**Protocol: the biaxial strain in the (0001) plane needed for a target density of ZnGeAsP (R3m)**

At which biaxial strain in the (0001) plane does the density of ZnGeAsP (R3m) come to 4.829 g/cm³, within 0.009 g/cm³? I settle this with PET-OMAD-S calculations in UPET 0.3.1. The set of settings I can compute is fixed to -1, 0, +1 and +2 %, and no other setting can be checked.

I begin with a run at 0 % and obtain 4.765 g/cm³.

The last run left the value too low. Given that stretching a crystal usually lowers its density, the next setting should be −1 %. With it I get 4.829 g/cm³. The result lies within the tolerance. I end the search after two runs.